Calculations in CP2K with optB88-vdW are used here. They should find the biaxial strain in the (001) plane at which YScAl2N4 (P2/m) reaches a minimum direct gap of 0.72 eV, within 0.01 eV. We may pick from -1.5, -1, -0.5 and 0 %. No other setting can be run.

The search begins at 0 %, with a result of 0.80 eV.

At the end of the range, the first run gave a value that is too high. That leaves settings on one side only. Next is -0.5 %, which gives 0.76 eV.

A straight line through the last two runs reaches the target near -1.00 %. The closest available setting is -1 %. It gives 0.72 eV.

That is close enough to 0.72 eV. The search stops after three runs.